We wish to determine the strain along [0001] under uniaxial stress that brings the transverse strain of MgFeO3 (R-3) to 0.21 %, to within 0.05 %. The calculations are made in VASP with PBEsol. It should be kept in mind that runs are possible at -2, -1, +1 and +2 % and at no other settings.

A first calculation is made at -2 %. The result is 0.51 %.

Our result is too high, and we use what is known to decide the next step. As a crystal that is stretched in one direction usually shrinks across it, the appropriate setting is +1 %. With it we obtain -0.26 %.

If we draw a straight line through the last two runs, it meets the target at roughly -0.8 %. We therefore take the nearest available setting, -1 %, and obtain 0.24 %.

This lies within the tolerance, and we stop the search at this point.